At which biaxial strain in the (11-20) plane does the minimum direct gap of Li2NbBiO6 (R-3) come to 1.885 eV, within 0.006 eV? To answer this, PBE calculations are run in VASP 6.6.1 at several settings. The calculations start from structures that were relaxed earlier with PBEsol. Only the settings -3, -2, -1 and 0 % can be computed.

At -2 %, the first calculation gives 1.874 eV. The result lies below the target. With only one run, the direction is not yet known, so the next run is placed at -3 %. It gives 1.903 eV. At this point the search stops with no match. The results for -3 % and -2 % enclose the target of 1.885 eV, but both lie outside the tolerance, and no setting exists between them. The closest result belongs to -2 %, which gives 1.874 eV. A straight line through the two results meets the target at about -2.4 %.